At which share of Br replaced by I does the density of AgBr (rock salt) come to 7.13 g/cm³, to within 0.02 g/cm³? This is answered here by PBEsol calculations using ABINIT. No settings other than 0, 25, 50, 75 and 100 % are available for runs.

At 0 %, a value of 6.82 g/cm³ is obtained.

The first run was made at an extreme of the available settings, and the value obtained was too low. Only the settings on one side therefore remain, and 25 % is taken next. It gives 6.91 g/cm³.

The last two runs, joined by a straight line, put the target at roughly 86 %. The run is made at 75 %, the nearest available setting, and gives 7.12 g/cm³.

The result agrees with the target, 7.13 g/cm³, to within the tolerance. The search is therefore stopped.